For SiO2 (Ima2) I wanted the biaxial strain in the (001) plane at which the density reaches 1.81 g/cm³, within 0.01 g/cm³. I searched for it with PBEsol calculations in Quantum ESPRESSO. The settings are limited to -1, 0, +1 and +2 %, so any run has to use one of them.

I started at 0 %, which gave 1.84 g/cm³. At this point the result was too high. It is known that stretching a crystal usually lowers its density, and that told me which side to search on. The next setting was +2 %, with a result of 1.76 g/cm³. A straight line through the last two runs reaches the target at about +0.8 %. The nearest setting available is +1 %, and it gave 1.80 g/cm³. Since this lies within the tolerance, no further runs were needed. The search took three runs in total.